At which biaxial strain in the (001) plane does the strain normal to the plane of In2CdO4 (spinel) come to 1.088 %, within a tolerance of 0.200 %? This is established through calculations with PBEsol using Quantum ESPRESSO 7.5. For this purpose, computations are limited to the values -1.5, -0.75, +0.75 and +1.5 %.

The first run, at -1.5 %, gives 2.033 %. The result so far is too high. The relation that a crystal that is stretched in a plane usually gets thinner across it determines the side on which the search continues, and the calculation at -0.75 % yields 1.034 %. This agrees with the target within the tolerance, so no further calculation is required.